**Setting the volume per atom of BN (Fmm2) through the strain along [010] under uniaxial stress**

For BN (Fmm2), the strain along [010] under uniaxial stress is sought at which the volume per atom comes to 8.74 Å³ within 0.01 Å³. The runs use rev-vdW-DF2 in Quantum ESPRESSO. Calculations are available only at the following settings: -3, -2, -1 and 0 %.

The run at 0 % comes first and gives 9.01 Å³.

The result is too high, and because stretching a crystal usually gives it more volume, the next setting is -1 %. It yields 8.92 Å³.

A straight line through the two latest runs gives about -3.0 %. Rounded to the nearest setting, -3 %, the run yields 8.74 Å³.

With this value inside the tolerance, the search is complete after three runs.